For 10 crystals of space group Pm that contain sulfur, the question is which one has a Young's modulus of 65.7 GPa within 1.0 GPa. Runs use PBEsol with GPAW, one crystal at a time.

Known formation energy of the candidates, from earlier calculations:

```
candidate    formation energy (eV/atom)
Ga2In2SeS3                        -0.55
Al2In2SeS3                        -0.65
K2Y2S3O                           -2.12
K2Y2SO3                           -2.55
ZnCd2HgSe3S                       -0.52
AlGaIn2SeS3                       -0.60
Cd4TeSe2S                         -0.52
Zn2Cd2Se3S                        -0.62
Zn4TeSe2S                         -0.61
Cd3HgTe3S                         -0.34
```

Among crystals of space group Pm that contain sulfur, a higher formation energy has mostly gone with a lower Young's modulus in earlier results. The choice of the next candidate relies on this, within crystals of space group Pm that contain sulfur only. Starting with Zn4TeSe2S, the calculated Young's modulus is 72.8 GPa. Above target, so a higher formation energy is needed. ZnCd2HgSe3S, at -0.52 eV/atom, gives 48.2 GPa. The next candidate, AlGaIn2SeS3, has a lower formation energy of -0.60 eV/atom and gives 57.5 GPa. The search did not find the wanted crystal. Its formation energy should fall between -0.61 eV/atom and -0.60 eV/atom, going by the rule followed and the results from three runs. No candidate left untried lies in that interval. The closest result was for Zn4TeSe2S, with 72.8 GPa.